We determine the strain along [001] under uniaxial stress at which the uniaxial stress of ZnNiCu2 (P4/mmm) reaches 1.628 GPa to within 0.400 GPa, using PBEsol calculations in SIESTA. No settings other than -3, -1.5, +1.5 and +3 % were included in the calculations.

A first run is performed at +3 % and gives 3.800 GPa.

The present value is too high. Because more stretching needs more tensile stress, the appropriate next setting is +1.5 %, and this yields 1.814 GPa.

The target is reproduced within the tolerance, and the search terminates at this point.